I look for a maximum zone-centre phonon frequency without LO shift of 359.2 cm⁻¹, within 20.0 cm⁻¹, among 16 crystals that contain phosphorus. The calculations are done with PET-OMat-S in UPET, one crystal at a time. Each candidate comes with a known mean atomic mass, given in this table.

| candidate | structure | mean atomic mass (u) |
|---|---|---|
| Ru4SbP | P4mm | 93 |
| Cr2P | I4_1/amd | 45 |
| MgAgP | P-62m | 54 |
| YAg2P2 | I4/mmm | 73 |
| Mg2PCl | P-6m2 | 29 |
| InB2AsP2 | I-4m2 | 46 |
| Al5P2N3 | R-3m | 24 |
| Mn3Co3AsP2 | P-62m | 53 |
| Mn3Pd3AsP2 | P-62m | 69 |
| Ga2SbP | P3m1 | 73 |
| Cu2SnP2Cl2 | Fmm2 | 54 |
| AlB4P5 | Cm | 23 |
| CuGeP2 | I-42d | 50 |
| In4SbP2N | Pmm2 | 82 |
| Al3P2N | Imm2 | 26 |
| GaBP2 | P-4m2 | 36 |

For crystals that contain phosphorus, I know from earlier results that the maximum zone-centre phonon frequency without LO shift mostly falls as the mean atomic mass rises. Where I need a lower maximum zone-centre phonon frequency without LO shift, I pick a candidate whose mean atomic mass is higher.

To begin, I calculate Ga2SbP and obtain a maximum zone-centre phonon frequency without LO shift of 319.2 cm⁻¹. The value falls short, so I look for a lower mean atomic mass and pick Mn3Pd3AsP2, at 69 u. Its result is 322.5 cm⁻¹. The result is too low. The next candidate should have a lower mean atomic mass, so I take MgAgP, with 54 u, and obtain 280.6 cm⁻¹. Contrary to what the rule of thumb suggests, MgAgP is further from the target than before. The mean atomic mass alone does not settle the matter, so I go on. Since the value lies below the target, I choose a crystal with a lower mean atomic mass. This is Cr2P (45 u), which gives 349.3 cm⁻¹. The result lies within the tolerance of the target, which makes this the crystal I wanted.